Among 8 crystals that contain platinum, a crystal with a formation energy of -1.123 eV/atom, within 0.060 eV/atom, was sought. The formation energy was calculated for one candidate at a time with PBE+U in VASP.

The candidates and their volumes per atom, as obtained in earlier calculations, are as follows.

| candidate | volume per atom (Å³) |
|---|---|
| Fe2PtO4 (Imma) | 12.0 |
| Gd6Pt13Ge4 (Im-3m) | 19.3 |
| CsFePtF5 (Imma) | 17.9 |
| GdIn7Pt2 (I4/mmm) | 23.7 |
| Ba3CrPtO6 (C2/c) | 16.2 |
| Fe6PtO8 (C2/m) | 14.7 |
| Gd6Fe7Pt16 (Fm-3m) | 17.5 |
| EuPt2S3 (P4_12_12) | 23.5 |

Earlier results for crystals that contain platinum show that those with a larger volume per atom mostly have a higher formation energy. This trend guided the choice of candidates.

Starting with Ba3CrPtO6, the formation energy comes out as -2.393 eV/atom. The value lies below the target. EuPt2S3, whose volume per atom is larger at 23.5 Å³, was calculated next and gives -1.164 eV/atom. This crystal meets the criterion, and the search stops here.